The question is at which strain along [001] under uniaxial stress the volume per atom of MgPd3 (Cmmm) reaches 15.449 Å³, within 0.008 Å³. Calculations with PBE in VASP answer it. Only the settings -3.6, -2.4, -1.2 and 0 % are available for runs.

A first calculation at 0 % yields 15.606 Å³. The result up to now is too high. The relevant fact is that stretching a crystal usually gives it more volume. This points toward −2.4 %. At −2.4 % the value is 15.507 Å³. The last two runs define a straight line. It meets the target at about −3.8 %. At −3.6 %, the nearest setting, the value is 15.448 Å³. The result at −3.6 % is 15.448 Å³. This satisfies the target of 15.449 Å³. The search took three runs.